Tuning the mean nearest-neighbour distance of AlGaCu2O4 (C2/m) by biaxial strain in the (001) plane

This exercise finds the biaxial strain in the (001) plane giving AlGaCu2O4 (C2/m) a mean nearest-neighbour distance of 1.891 Å, within 0.001 Å. All runs are PBE calculations in Quantum ESPRESSO 7.5. The choice of settings is limited to -1.5, -1, -0.5 and 0 %.

Starting at 0 % gives 1.897 Å.
So far the result is too high. We know that stretching a crystal usually moves its atoms apart. This points to −1 % as the next setting, which gives 1.886 Å.
Fitting a straight line to the last two results puts the target near −0.55 %. The run at −0.5 %, the nearest setting, gives 1.892 Å.
This falls within the tolerance. The search is complete after three runs.

Below, the runs described above are listed in the order they were made.

```json
[
  {"strain (%)": 0, "mean nearest-neighbour distance (Å)": 1.897},
  {"strain (%)": -1, "mean nearest-neighbour distance (Å)": 1.886},
  {"strain (%)": -0.5, "mean nearest-neighbour distance (Å)": 1.892}
]
```